Search for the pressure that gives LiTa2HO6 (R3) the wanted minimum direct gap

For LiTa2HO6 (R3), the pressure was sought at which the calculated minimum direct gap equals 4.27 eV within 0.01 eV. All runs used r2SCAN in the unnamed plane-wave code. Only the settings 0, 5, 10 and 20 GPa were accessible in the calculations.

The search begins at 0 GPa, where the result is 4.19 eV. The first run was made at one end of the available range, and its result was too low. Only settings on one side of it therefore remain, and the next run uses 10 GPa, which gives 4.25 eV. Still short of the target, the search continues further on at 20 GPa, where the result is 4.30 eV. Between the adjacent settings 10 GPa and 20 GPa the results enclose 4.27 eV without either lying within the tolerance. A linear estimate between them gives about 14.0 GPa. The closest of the computed results is 4.25 eV, obtained for 10 GPa.